### Search over biaxial strain in the (0001) plane for a target band gap of Li2TaNbO6 (R-3)

Goal: a band gap of 2.848 eV (tolerance 0.005 eV) for Li2TaNbO6 (R-3), by adjusting the biaxial strain in the (0001) plane. Method: PBEsol in VASP. The available settings are limited to -2, -1, 0, +1 and +2 %, and I have no runs at any other value.

I started at +1 % and obtained 2.799 eV.

With the value too low and only one run done, I chose 0 % as a probe. It gave 2.828 eV.

A straight line through the last two runs reaches the target at about -0.7 %. The nearest available setting is -1 %, which gave 2.850 eV.

With 2.850 eV at -1 %, the target of 2.848 eV is met after three runs.